### Target effective electron mass in crystals that contain aluminium

Which of 9 crystals that contain aluminium has an effective electron mass within 0.009 mₑ of 0.095 mₑ? Candidates are calculated one by one with PBE+D3 in Quantum ESPRESSO. The calculations use geometries relaxed earlier with PBEsol.

Earlier calculations provide the minimum direct gap of all candidates. They are collected in the table below.

| candidate | minimum direct gap (eV) |
|---|---|
| Al2AsP (R3m) | 2.23 |
| Al2GaIn2N5 (R3m) | 0.76 |
| AlBP2 (R3m) | 1.49 |
| InAlN2 (Cm) | 1.14 |
| AlInO3 (R3m) | 2.49 |
| AlAgCl4 (P-42c) | 3.69 |
| AlInP2 (R3m) | 1.60 |
| Al3Sb2As (P3m1) | 0.43 |
| Al3In4As4P3 (R3m) | 0.50 |

The choice is guided by earlier results for crystals that contain aluminium: a larger effective electron mass is mostly found where the minimum direct gap is larger. The first candidate is AlBP2, with an effective electron mass of 0.330 mₑ. Since the value is above the target, a crystal with a smaller minimum direct gap is chosen next. This is Al3Sb2As (0.43 eV), which gives 0.101 mₑ. This crystal meets the target, which ends the search.